At which share of Zn replaced by Hg does the Young's modulus of ZnS (zinc blende) reach 43.79 GPa, within 2.00 GPa? Calculations with PBEsol in VASP 6.6.1 answer this. Calculations can be run at 0, 25, 50, 75 and 100 % only.

At 0 % the result is 90.44 GPa. Run one, at the limit of the range, gave too high a value, which leaves the settings on one side. Of these, 50 % is next and yields 62.93 GPa.

The last two runs, joined by a straight line, put the target at about 85 %. The run at 75 %, nearest available, gives 51.91 GPa. By a straight line through the last two runs, the target lies near 93 %. At 100 %, the nearest available setting, the result is 44.04 GPa. Result at 100 %: 44.04 GPa. This meets the target of 43.79 GPa.